Which of these 9 crystals that contain iron has a volume per atom of 11.38 Å³, within 0.20 Å³? We calculate the volume per atom with PBE in VASP, one candidate at a time. The mean atomic mass of all candidates is known beforehand and is given in the table.

```
candidate,structure,mean atomic mass (u)
Fe4Ni3,C2/m,57
CdFeTe2,P-4m2,106
FeCoPd2,Cmmm,82
ErAlFe,Amm2,83
Fe2CoPt3Rh2,Pmm2,120
FeNiPtRe,Pmmm,124
NdFe4C,Pnma,63
TiFe2Co,Amm2,55
Dy2Fe17C3,R-3m,60
```

Earlier results for crystals that contain iron suggest a trend: a higher mean atomic mass usually comes with a larger volume per atom. The choice of candidates follows this trend. The search starts at FeCoPd2, and the volume per atom we obtain is 13.60 Å³. Since we are above the target, we move to a lower mean atomic mass. The candidate is Dy2Fe17C3 (60 u), and it gives 12.14 Å³. To bring the result down, we pick a crystal with a lower mean atomic mass, namely Fe4Ni3 at 57 u. The calculation gives 11.42 Å³. This crystal meets the target of 11.38 Å³ within the tolerance, so it is the one we were looking for. The search took three runs.